### Searching crystals of space group I4/mmm that contain copper for a given mean nearest-neighbour distance

There are 10 crystals of space group I4/mmm that contain copper to choose from, and the goal is a mean nearest-neighbour distance of 2.833 Å within 0.030 Å. Candidates are calculated in turn with PBEsol in VASP. The table below gives the known mean atomic mass of each candidate.

| candidate | mean atomic mass (u) |
|---|---|
| CaCu2Ge2 | 62 |
| Ti4AlCu3 | 51 |
| Zr2Cu | 82 |
| TlCu2Te2 | 117 |
| YCu2Ge2 | 72 |
| ScCu2Si2 | 46 |
| In3Cu | 102 |
| Li4CuF5 | 19 |
| CuSn2 | 100 |
| CuPb2H6 | 54 |

Earlier results for crystals of space group I4/mmm that contain copper show that those with a higher mean atomic mass mostly have a larger mean nearest-neighbour distance. That guides the choice of the next candidate.

I started with YCu2Ge2 and got a mean nearest-neighbour distance of 2.539 Å.

To bring the value up, the next candidate has a higher mean atomic mass: CuSn2 (100 u). The result is 2.836 Å.

The value is acceptably close to 2.833 Å, which makes this crystal the answer.